Searching crystals of three elements for a chosen elastic constant C33

Task: pick out, from 14 crystals of three elements, one with an elastic constant C33 of 168.3 GPa (within 20.0 GPa). The elastic constant C33 comes from PBEsol runs in the unnamed plane-wave code, one crystal per run. Below is the volume per atom for each candidate. These values come from earlier calculations.

| candidate | structure | volume per atom (Å³) |
|---|---|---|
| AlInP2 | I-42d | 22.71 |
| Nb3AlCu2 | P4/mmm | 15.11 |
| Sn2TeS3 | R-3m | 25.50 |
| Ga3As2N | P3m1 | 18.71 |
| ZrTaF6 | Fm-3m | 17.62 |
| SrIn2Ag | P4/mmm | 24.63 |
| Hf4CN2 | I-4m2 | 13.32 |
| ZrHf3N4 | P-6m2 | 11.51 |
| WMoN2 | P-3m1 | 9.86 |
| Cd4HgTe5 | I-4 | 34.22 |
| NbCu6Mo | P4/mmm | 12.67 |
| Ga2In5P7 | R3m | 23.87 |
| Zr4Bi4C | I4/mmm | 31.48 |
| ScHfAl | P4/nmm | 21.35 |

For crystals of three elements, earlier results link volume per atom and elastic constant C33. Where the volume per atom is larger, the elastic constant C33 is mostly lower. That steers the search.

First up is SrIn2Ag, with a result of 85.1 GPa. The result is below the target. We move to AlInP2, with a smaller volume per atom of 22.71 Å³. Its result is 111.3 GPa. Drawing a straight line through the last two results suggests a volume per atom of about 18.53 Å³. Next is Ga3As2N, which comes nearest with 18.71 Å³. It returns 181.1 GPa. This crystal meets the target of 168.3 GPa. The search is complete.